The task is to find, among 10 crystals of four elements, one whose net spin moment per atom is 0.46 μB, within 0.06 μB. I calculate candidates one by one with rSCAN in VASP 6.6.1. The geometries are those relaxed with PBEsol, a separate step with another method.

The density of states near the Fermi level of each candidate is known from earlier calculations and appears in the table below.

| candidate | DOS within 0.2 eV of the Fermi level (states/eV per atom) |
|---|---|
| MnAl2ReSn2 (P-4m2) | 0.278 |
| HfCrCN (R3m) | 0.280 |
| VPb2BiO6 (P4/mmm) | 0.065 |
| Mn6GaSnC2 (P4/mmm) | 0.721 |
| In2Co2NiAu (P3m1) | 0.621 |
| Fe6CoNi2Pd (P4mm) | 0.654 |
| ScRuBi2O6 (R3) | 0.361 |
| Mn6InSnC2 (P4/mmm) | 0.663 |
| ScTiAl2O6 (P-3m1) | 0.161 |
| VSiSnC (P3m1) | 0.339 |

The choice follows a trend from earlier results for crystals of four elements: a higher density of states near the Fermi level mostly comes with a larger net spin moment per atom.

For Mn6GaSnC2, the first candidate, the net spin moment per atom comes out at 1.63 μB.

That is too high, so I take a crystal with a lower density of states near the Fermi level next: VSiSnC, whose density of states near the Fermi level is 0.339 states/eV per atom. It gives 0.85 μB.

From the last two results, a straight line gives about 0.148 states/eV per atom for the density of states near the Fermi level. I take ScTiAl2O6 (0.161 states/eV per atom), the nearest candidate left, and get 0.10 μB.

Going by a straight line through the last two results, the target lies near a density of states near the Fermi level of 0.246 states/eV per atom. The closest remaining candidate is MnAl2ReSn2, at 0.278 states/eV per atom, which gives 0.48 μB.

That is within the tolerance, so this is the crystal the search was for.